Calculations with WC in GPAW 26.7.0 are used to search 10 crystals that contain sulfur for one with a minimum direct gap of 2.7 eV, within 0.1 eV. Only one candidate is calculated at a time. The following table gives the known mean atomic mass of every candidate.

```
candidate	mean atomic mass (u)
SrAg2S2 (P-3m1)	73.50
CdPbS2 (R-3m)	95.93
Mg6SeS5 (P3m1)	32.09
Zn3CdS4 (P3m1)	54.60
BeCd2HgS4 (Pmm2)	70.33
AgGaS2 (P3m1)	60.43
Zn3HgSe2S2 (P3m1)	77.35
RbLaS2 (R-3m)	72.12
AlPSe2S2 (C2)	46.67
GaPSe2S2 (C2)	53.79
```

The selection is guided by earlier results for crystals that contain sulfur, in which a higher mean atomic mass mostly accompanies a smaller minimum direct gap.

For SrAg2S2, taken first, the minimum direct gap comes out as 0.7 eV. A value below the target calls for a crystal with a lower mean atomic mass. The choice falls on Mg6SeS5 (32.09 u), which yields 2.6 eV. For Mg6SeS5, a value of 2.6 eV is found, which meets the target. The search is therefore complete after two runs.